We determine the strain along [100] under uniaxial stress at which the volume per atom of Zn2SeS (P-4m2) reaches 20.67 Å³, within 0.01 Å³, using PBEsol calculations in GPAW 26.7.0. Calculations are available only at -1.5, -1, -0.5 and 0 %.

The calculation at 0 %, the starting point, gives 20.71 Å³. The value so far is too high. Since stretching a crystal usually gives it more volume, the next run used −1 %, which gave 20.62 Å³. The linear estimate from the last two runs places the target near −0.44 %. We run at −0.5 %, the closest available setting, and obtain 20.67 Å³. This value falls within the tolerance, and no further runs are needed.